**Screening crystals of space group C2/c that contain oxygen for a target volume per atom**

We looked for a crystal with a volume per atom of 13.99 Å³, give or take 0.20 Å³, among 12 crystals of space group C2/c that contain oxygen. Candidates were calculated one by one with SevenNet-0 in SevenNet.

We already have the mean atomic mass for all candidates, as shown here:

| candidate | mean atomic mass (u) |
|---|---|
| MgTiO3 | 24.03 |
| AgAsO3 | 46.16 |
| LiNbO3 | 29.57 |
| Li2CO3 | 12.31 |
| LaTaO4 | 63.98 |
| Ca2TeO5 | 35.97 |
| K2CO3 | 23.03 |
| Ge2SnO6 | 40.00 |
| Sn2TeO5 | 55.63 |
| Sr2TeO5 | 47.85 |
| AuAsO3 | 63.98 |
| Al2Ge2O7 | 28.29 |

The choice is guided by earlier results for crystals of space group C2/c that contain oxygen, where the volume per atom is mostly larger when the mean atomic mass is higher.

First up is Li2CO3. Its volume per atom comes out at 10.32 Å³. Too low. We move to a higher mean atomic mass and try Ge2SnO6 (40.00 u), which gives 13.79 Å³. So this is the crystal we were looking for.